Using GLLB-SC in GPAW 26.7.0, I look for the pressure at which the minimum direct gap of ZnSnO2 (P4mm) equals 2.881 eV, within 0.040 eV. All calculations start from structures relaxed with another method, r2SCAN+rVV10. I can only run the calculations at 0, 1.5, 3, 4.5 and 6 GPa, so the answer must be picked from these settings.

My first run, at 3 GPa, gives 2.666 eV. The result falls short of the target, and a single run gives no direction. I therefore try 1.5 GPa, which yields 2.885 eV. This meets the target of 2.881 eV within the tolerance, and the search stops.